The target is a change in volume per atom of −12.378 % ± 0.500 % for GaTe (P6_3/mmc). The pressure is varied and each setting is evaluated with LDA in SIESTA. Calculations are available only at the following settings: 2, 4, 6 and 8 GPa.

The first setting, 4 GPa, yields −9.067 %.

Since the value is too high and its dependence on the setting is unknown, a second point at 2 GPa is calculated: −5.369 %.

A linear fit to the two most recent results places the target near 5.8 GPa. At 6 GPa, the nearest setting available, the result is −12.042 %.

The target of −12.378 % is thus reached within tolerance after three runs.